In this exercise I search 10 films that contain iodine for an electron affinity of 3.1 eV, within 0.1 eV, calculating one candidate at a time with PBE in Quantum ESPRESSO. The crystal structures come from an earlier relaxation with PBEsol. For each candidate, the band gap is known from earlier work, and I collect the values in the following table.

| candidate | crystal structure | film | band gap (eV) |
|---|---|---|---|
| Sr2MgH5I(10-10) | – | 9 Å, I at the surface | 2.0 |
| Cs2SnI6(111) | Fm-3m | 20.0 Å | 0.1 |
| Sn2IF3(110) | Cmcm | 12.2 Å | 2.7 |
| Mg2AsI(11-20) | R3m | 11.0 Å | 1.3 |
| InI(001) | – | 12 Å, In at the surface | 1.5 |
| BaSrI2F2(11-20) | R-3m | 8.5 Å | 3.4 |
| AgBiPI(11-20) | R3m | 8.1 Å | 0.7 |
| In3Tl2I5(001) | – | 12 Å, Tl at the surface | 1.5 |
| Na4H2ICl(11-20) | – | 7 Å, I at the surface | 3.3 |
| In2IBr(110) | Amm2 | 9.8 Å | 1.3 |

In earlier results for films that contain iodine, the band gap and the electron affinity mostly move in opposite directions: a larger band gap usually means a smaller electron affinity. I let this guide the search.

For BaSrI2F2(11-20), the first candidate, I get an electron affinity of 2.3 eV.

The result is below the target. I therefore choose Sn2IF3(110), with a smaller band gap of 2.7 eV, and get 2.6 eV.

I need a higher value, so I go to a crystal with a smaller band gap. For InI(001), with 1.5 eV, I get 3.6 eV.

From a linear estimate through the last two results, I expect the target near a band gap of 2.1 eV. The closest remaining candidate is Sr2MgH5I(10-10), at 2.0 eV. It yields 3.1 eV.

Sr2MgH5I(10-10) meets the target with 3.1 eV, after four runs.